**The biaxial strain in the (0001) plane at which MgI2 (R-3m) reaches a chosen mean nearest-neighbour distance**

For MgI2 (R-3m), the mean nearest-neighbour distance is to be brought to 2.887 Å, within 0.001 Å, by choosing the biaxial strain in the (0001) plane. Calculations with PBE+D4 in VASP at different settings settle the question. Here the available settings are -2.4, -1.6, -0.8 and 0 %, and results exist for no others.

Starting at 0 %, the result is 2.913 Å. We know that stretching a crystal usually moves its atoms apart. With the value so far too high, this tells us to continue with −1.6 %, and that run yields 2.895 Å. A straight line through the last two runs reaches the target at about −2.31 %. The nearest available setting is −2.4 %, which gives 2.887 Å. This meets the target of 2.887 Å: at −2.4 % the result is 2.887 Å, after three runs in all.